Question: at which strain along [11-20] under uniaxial stress does the transverse strain of HgS (P6_3mc) reach −0.579 %, within 0.080 %? Calculations with PBEsol in Quantum ESPRESSO 7.5 are used to find out. The available settings are -2, -1, +1 and +2 %, and no others can be run.

Run 1, at +1 %, yields −0.382 %. Current value too high. As a crystal that is stretched in one direction usually shrinks across it, +2 % is the setting to try now. It gives −0.759 %. Between +1 % and +2 % the result passes −0.579 %, yet both miss the tolerance. There is no setting in between. Best available: +2 %, giving −0.759 %. By a straight line between the two, the target would be reached at roughly +1.5 %.